Which of 13 crystals of space group R-3m that contain sulfur has a minimum direct gap of 2.278 eV, within 0.100 eV? We calculated the minimum direct gap with PBE0@PBE in GPAW, one candidate at a time. The crystal structures had been relaxed beforehand with PBE.

The table lists the mean atomic mass of each candidate, which was already known.

| candidate | mean atomic mass (u) |
|---|---|
| K2Al2SO3 | 26.53 |
| Cs2Al2SO3 | 49.98 |
| AgBiS2 | 95.24 |
| Sr2SO | 55.82 |
| NaYS2 | 44.00 |
| KLuS2 | 69.55 |
| KYS2 | 48.03 |
| Pb2SeS | 131.36 |
| CsLuS2 | 93.00 |
| NaLuS2 | 65.52 |
| NaBiS2 | 74.02 |
| Rb2Al2SO3 | 38.12 |
| Al2Tl2SO3 | 67.85 |

We guided the choice by a trend seen in earlier results for crystals of space group R-3m that contain sulfur. Those with a higher mean atomic mass mostly show a smaller minimum direct gap.

The first calculation, for NaYS2, gives 5.000 eV.

The result exceeds the target. AgBiS2, with its higher mean atomic mass of 95.24 u, gives 2.308 eV.

This is the crystal that was sought.